Which of 11 crystals of three elements has a minimum direct gap of 2.1 eV, within 0.2 eV? The minimum direct gap is calculated for one candidate at a time with RPBE in VASP 6.6.1. Structure relaxation had been done beforehand with PBE.

The table lists the known mean atomic mass of every candidate.

| candidate | mean atomic mass (u) |
|---|---|
| LuScO3 (I4/mcm) | 54 |
| K3Au3Sb2 (R-3m) | 119 |
| Fe6TeSe5 (R32) | 71 |
| NaGe2N3 (Cmc2_1) | 35 |
| SiGeO4 (C2) | 27 |
| TaSbO5 (I4mm) | 55 |
| HfTiO4 (P2/c) | 48 |
| Y2InN3 (I4/mmm) | 56 |
| NaReO4 (I4_1/a) | 46 |
| YAlO3 (R-3c) | 33 |
| HfSiO4 (P-4m2) | 45 |

Earlier calculations on crystals of three elements show mean atomic masses and minimum direct gaps mostly moving in opposite directions: a higher mean atomic mass tends to come with a smaller minimum direct gap. The search relies on this.

The search starts with YAlO3, which yields 5.1 eV. This is too high, so the next candidate has a higher mean atomic mass: Fe6TeSe5, at 71 u. It gives 0.2 eV. A straight line through the last two results puts the target at a mean atomic mass of about 56 u. Of the remaining candidates, Y2InN3 comes nearest (56 u) and gives 0.9 eV. To raise the value, the next choice has a lower mean atomic mass: NaGe2N3, with 35 u, giving 2.5 eV. By a linear estimate, the target corresponds to a mean atomic mass of about 40 u. The next candidate is HfSiO4, nearest at 45 u, which gives 2.3 eV. The result meets the target, so this crystal ends the search.